For Co2P (antifluorite), the biaxial strain in the (001) plane is varied until the Fermi velocity comes to 4.696 ×10⁵ m/s within 0.020 ×10⁵ m/s. Method: LDA, program: SIESTA 5.4.2. The available settings are limited to 0, +0.75, +1.5 and +2.25 %.

The first run is made at +0.75 %. Result: 4.801 ×10⁵ m/s. Too high, but one run does not show which way to go. At +2.25 %, 4.545 ×10⁵ m/s is obtained.

By a straight line through the two latest results, the target lies at about +1.37 %. The run at +1.5 %, nearest to it, gives 4.683 ×10⁵ m/s. The result lies within the tolerance of the target, so the search was ended after three runs.